Crystals that contain iodine: selection by maximum zone-centre phonon frequency without LO shift

Search among 8 crystals that contain iodine for a maximum zone-centre phonon frequency without LO shift of 305.7 cm⁻¹ (tolerance 6.0 cm⁻¹). Each candidate run separately, PBEsol in GPAW 26.7.0.

Known values of volume per atom from previous calculations, per candidate:

```
candidate  structure  volume per atom (Å³)
Cs2PdI6        Fm-3m                 38.91
CsSr2AsI2      P-6m2                 39.56
K2PtI3Br        Amm2                 38.52
LiI         wurtzite                 32.20
Cs2GeI6        Fm-3m                 40.35
Li2ICl          P3m1                 26.02
Cd2AsI           R3m                 32.56
KSr2AsI2       P-6m2                 36.96
```

Previous results for crystals that contain iodine: larger volume per atom, mostly lower maximum zone-centre phonon frequency without LO shift. Used to order the candidates.

K2PtI3Br first. Result 211.6 cm⁻¹.

To bring the result up, Cd2AsI is calculated next, with a smaller volume per atom of 32.56 Å³. It gives 207.4 cm⁻¹.

Away from the target with Cd2AsI, contrary to what volume per atom suggested. Continuing the search. To bring the result up, Li2ICl is calculated next, with a smaller volume per atom of 26.02 Å³. It gives 393.5 cm⁻¹.

Too high, so the search moves to a larger volume per atom. LiI, with 32.20 Å³, gives 309.1 cm⁻¹.

That meets the target of 305.7 cm⁻¹, so this crystal is the one looked for. Stopped after four runs.